In this exercise we ask at which strain along [110] under uniaxial stress the mean nearest-neighbour distance of AlP (zinc blende) reaches 2.3699 Å, within 0.0001 Å. We answer it with rSCAN calculations in GPAW 26.7.0. Only the settings -1, 0, +1 and +2 % are open to us, so we work with these.

Our first try is at 0 %, and it comes out at 2.3694 Å. The value so far is too low. Since stretching a crystal usually moves its atoms apart, the next setting should be +1 %. It gives 2.3699 Å. That is close enough to the target of 2.3699 Å, and we can stop.